### Tuning the lattice parameter a of Al2PN (P3m1) by varying the share of Al replaced by Ga

The question was at which share of Al replaced by Ga Al2PN (P3m1) would have a lattice parameter a of 3.4543 Å, to within 0.0020 Å. Calculations with r2SCAN+D3(BJ)-ATM in the unnamed plane-wave code were used to answer it. We were able to run the calculations at 0, 25, 50, 75 and 100 % and at no other settings.

I started at 25 %, which gave 3.4762 Å. The value was above the target. Since one run could not show the direction, a second run was made at 50 %, which gave 3.5006 Å.

The last two runs, joined by a straight line, pointed to about 3 %. Since the nearest available setting was 0 %, the run was made there. It gave 3.4549 Å. The result was within the tolerance, and the search ended here after three runs.

The runs were recorded in the table below in the same order as they were made.

| share replaced (%) | a (Å) |
|---|---|
| 25 | 3.4762 |
| 50 | 3.5006 |
| 0 | 3.4549 |